Goal: the thickness of a film with (10-10) faces at which the minimum direct gap of CuI (wurtzite) reaches 1.42 eV, within 0.02 eV. Calculations use PBE in GPAW. Calculations can be done for 3.7, 7.4, 11.1 and 14.9 Å and for no other settings.

At 3.7 Å, the first calculation gives 1.72 eV. Run one was at an extreme setting. The value was above the target. Only one direction is left to search. 11.1 Å was tried next. Result: 1.43 eV. Done. 11.1 Å, with 1.43 eV. Total: two runs.